### Finding the biaxial strain in the (001) plane at which Ba2HfTiO6 (P4mm) reaches a chosen minimum direct gap

Calculations with optB88-vdW in SIESTA are used to find out which biaxial strain in the (001) plane brings the minimum direct gap of Ba2HfTiO6 (P4mm) to 2.70 eV, to within 0.01 eV. For the relaxation of the crystal structures, PBEsol was used, a different method from the one behind these values. It should be kept in mind that runs are possible only at -3.6, -2.4, -1.2 and 0 %.

The value at 0 %, the first setting tried, is 2.55 eV. Since the first result was too low and it came from the setting at the very end of the range, the search had to move in the only direction left. This led to -2.4 %, which gave 2.65 eV.

Drawing a straight line through the last two results puts the target at about -3.6 %. The closest available setting is -3.6 %, and there the value is 2.70 eV. Since this lies within the tolerance, no further runs are needed.